**Finding the right thickness of a film with (10-10) faces for the density of states near the Fermi level of Ta2NbN3 (P-62m)**

The question was at which thickness of a film with (10-10) faces the density of states near the Fermi level of Ta2NbN3 (P-62m) reaches 0.508 states/eV per atom, to within 0.030 states/eV per atom. I've tried to answer it with PBE calculations in CP2K 2026.2. I should mention that the crystal structures were relaxed beforehand with PBEsol, not with the method used here. The set-up only allows runs at 4.5, 9, 13.5 and 18 Å, so I can't check any intermediate values.

At 18 Å, the starting point, the result was 0.301 states/eV per atom. The first run used a setting at one end of the range, and its result was too low. That leaves only the settings on one side, so I tried 9 Å next, which gave 0.490 states/eV per atom. That falls within the tolerance, so no further runs were needed.